For Mg4SiSnO8 (F-43m), the question is at which share of Mg replaced by Zn the static permittivity reaches 13.0, within 0.3. Calculations with PBEsol in the unnamed plane-wave code answer it one run at a time. The calculations can only be carried out at a fixed set of settings, namely 0, 25, 50, 75 and 100 %.

The search opens at 25 %, with a result of 11.5. The value is below the target, but from one run we cannot yet tell which way the setting should change. A second run at 50 % gives 13.0. This result is within the tolerance, which brings the search to an end.